The Fermi velocity of ScTiCu2 (P4/mmm) depends on the biaxial strain in the (001) plane. Using LDA in CP2K 2026.2, we search for the setting that brings it to 2.275 ×10⁵ m/s, within 0.004 ×10⁵ m/s. The calculations use structures that had previously been relaxed with PBEsol. The setup permits calculations at -3.6, -2.4, -1.2 and 0 %, and no other values can be chosen.

A first calculation is made at 0 %. The result is 2.257 ×10⁵ m/s.

An extreme setting was tried first. Its result falls short of the target, which leaves settings on one side only. Next: -1.2 %, with 2.275 ×10⁵ m/s.

With this value the target of 2.275 ×10⁵ m/s is met within the tolerance, and the search is finished.